Searching among crystals of space group I4/mmm that contain bismuth for a target formation energy

Which of the 12 crystals of space group I4/mmm that contain bismuth reaches a formation energy of -0.45 eV/atom, within 0.04 eV/atom? The candidates are calculated in turn with PET-OMAD-S, using UPET 0.3.1.

Earlier calculations give the volume per atom for each candidate, as shown below.

```
candidate     volume per atom (Å³)
Sr5CaBi2N2                   26.84
Ba2Bi                        43.17
InBi3N4                      15.51
CaLaBi                       32.76
GaTl5Bi6                     28.76
AlTl5Bi6                     28.98
Ca2Bi                        32.01
SrSnBi2                      30.03
Sr2Bi                        37.84
Rb5Sr2Bi3                    46.21
BaCaPd4Bi4                   25.41
Cs2AgBiI4Br2                 39.88
```

In earlier results for crystals of space group I4/mmm that contain bismuth, the volume per atom and the formation energy mostly move in opposite directions: a larger volume per atom goes with a lower formation energy. This is used to select the next candidate. The calculation for Sr2Bi, the first candidate, yields -0.80 eV/atom. This is too low, so a crystal with a smaller volume per atom is chosen next: CaLaBi, with a volume per atom of 32.76 Å³. It gives -0.72 eV/atom. The last two results indicate, by a linear estimate, a volume per atom of roughly 15.61 Å³. Among those left, InBi3N4 with 15.51 Å³ is nearest, and its result is 0.59 eV/atom. From the last two results, a linear estimate places the target near a volume per atom of 29.20 Å³. AlTl5Bi6, with 28.98 Å³, is the nearest candidate left and gives 0.03 eV/atom. This is too high, so a crystal with a larger volume per atom is chosen next: Ca2Bi, with a volume per atom of 32.01 Å³. It gives -0.81 eV/atom. According to a straight line through the last two points, the target lies at a volume per atom of about 30.71 Å³. The remaining candidate closest to this is SrSnBi2 (30.03 Å³), giving -0.45 eV/atom. With this value the target of -0.45 eV/atom is met within the tolerance, and this crystal is taken as the one sought.